Searching films with (110) faces that contain antimony for a given electron affinity

Exercise: which of 9 films with (110) faces that contain antimony has an electron affinity of 2.02 eV, within 0.05 eV? The electron affinity is calculated with PBEsol in VASP, one candidate at a time. From earlier calculations, the candidates have the following values of mean nearest-neighbour distance.

| candidate | crystal structure | film | mean nearest-neighbour distance (Å) |
|---|---|---|---|
| BSb(110) | zinc blende | 9.2 Å | 2.2336 |
| LuNiSb(110) | half-Heusler | 4.4 Å | 2.5100 |
| In5Sb2P3(110) | – | 10 Å, Sb at the surface | 2.5627 |
| Na2Mg2SbAs(110) | Pmma | 6.7 Å | 2.7757 |
| AlSb(110) | – | 13 Å, Sb at the surface | 2.6609 |
| Al3Sb2P(110) | – | 13 Å, P at the surface | 2.5220 |
| In5Sb2As3(110) | – | 11 Å, Sb at the surface | 2.6455 |
| Sb2AsS2(110) | C2/m | 14.7 Å | 2.4920 |
| K3Sb(110) | Fm-3m | 5.9 Å | 3.5061 |

Earlier results for films with (110) faces that contain antimony show mean nearest-neighbour distance and electron affinity mostly moving in opposite directions: a larger mean nearest-neighbour distance, a smaller electron affinity. The next candidate is chosen accordingly. Calculating In5Sb2As3(110) first yields an electron affinity of 4.10 eV. Too high, so the next pick has a larger mean nearest-neighbour distance: Na2Mg2SbAs(110), 2.7757 Å, giving 3.65 eV. To bring the value down, we choose a larger mean nearest-neighbour distance. K3Sb(110) has 3.5061 Å and gives 2.02 eV. This is the one looked for. It agrees with 2.02 eV within the tolerance.